Reaching a target formation energy in BaSr2Ti3O9 (P-3m1) by varying the share of Ti replaced by Sn

The task is to find the share of Ti replaced by Sn that brings the formation energy of BaSr2Ti3O9 (P-3m1) to -3.02 eV/atom, within 0.06 eV/atom. Each run is a PBE calculation in VASP 6.6.1. Runs are available only at 0, 33.3, 66.7 and 100 %.

The first run, at 33.3 %, gives -2.83 eV/atom. This value is too high. One run does not show which way to go. So a second run is made at 66.7 %, and it gives -2.51 eV/atom.

The last two runs define a straight line. That line hits the target at roughly 13 %. The run at 0 %, the nearest setting, gives -3.14 eV/atom. The search ends without a match. Settings 0 % and 33.3 % sit next to each other. Their results enclose -3.02 eV/atom. Neither is close enough. The best run is 0 %, giving -3.14 eV/atom. A linear estimate places the target at about 13 %.